# Crystals that contain calcium: selection by effective electron mass

This entry seeks a crystal with an effective electron mass of 0.403 mₑ, within 0.020 mₑ, among 13 crystals that contain calcium. Each candidate is calculated in turn with PBEsol, using SIESTA.

Earlier calculations give the minimum direct gap of every candidate, as set out in the following table.

```
candidate         structure  minimum direct gap (eV)
CaAgPO4                Cmcm                      2.9
CaLiBr3    cubic perovskite                      3.4
Ca2TaAlO6            P4/mmm                      2.2
SrCaO2                 R-3m                      3.5
Ca2PBr                 R-3m                      1.8
SrCaZr2O6              Pmm2                      3.6
CaLiBi         half-Heusler                      1.6
RbCa2AsSe             I-4m2                      0.8
CaMoO4               I4_1/a                      3.2
CaZnCdSe3              P3m1                      1.1
CaZn2As2              P-3m1                      0.5
Ca2HfO4              I4/mmm                      3.7
Ca3SeS2               P-6m2                      2.5
```

The choice is guided by earlier results for crystals that contain calcium, in which a larger minimum direct gap is mostly accompanied by a larger effective electron mass.

For RbCa2AsSe, the first candidate, the effective electron mass comes out at 0.251 mₑ.

The value lies below the target, so CaZnCdSe3, whose minimum direct gap of 1.1 eV is larger, is calculated next, giving 0.125 mₑ.

With CaZnCdSe3, the search moves away from the target despite the rule of thumb, indicating that more than the minimum direct gap matters. With the result below the target, CaLiBi follows, having a minimum direct gap of 1.6 eV, which is larger. Its result is 0.147 mₑ.

The result falls short of the target. The next candidate is therefore Ca2TaAlO6, whose minimum direct gap is larger at 2.2 eV, and it yields 0.386 mₑ.

The result falls within the tolerance of the target, so this is the crystal being sought.